# RbLaS2 (R-3m): finding the strain along [0001] under uniaxial stress that gives a target mean nearest-neighbour distance

We sought the strain along [0001] under uniaxial stress at which the mean nearest-neighbour distance of RbLaS2 (R-3m) reaches 3.007 Å, within 0.001 Å. The mean nearest-neighbour distance was calculated with MACE-MPA-0+D3(BJ) in MACE. Only -1.6, -0.8, 0, +0.8 and +1.6 % are available as settings for the runs.

We started at +1.6 %. This gives 3.020 Å.

The current result is too high. Because stretching a crystal usually moves its atoms apart, the search moved to 0 %, which gave 3.013 Å.

A straight line through the last two runs points to about −1.37 %. The run at −1.6 %, the nearest setting, gives 3.007 Å.

This is within the tolerance, and the search ends.